## Finding the thickness of a film with (110) faces that gives InN (zinc blende) a desired minimum direct gap

At which thickness of a film with (110) faces does the minimum direct gap of InN (zinc blende) come to 1.1 eV, within 0.1 eV? We settle this by calculations with PBEsol in Quantum ESPRESSO. Calculations are available only at the following settings: 3.5, 7.1, 10.6 and 14.1 Å.

A first calculation at 10.6 Å yields 0.5 eV. This is too low, and from one run alone we cannot tell which way to go. A second run at 14.1 Å gives 0.3 eV. The result moved the wrong way, so the next run lies on the other side, at 7.1 Å, and gives 0.7 eV. We are closer but not there yet, so the next run goes further, to 3.5 Å. It yields 1.1 eV. With that, the target is met within the tolerance, and the search ends.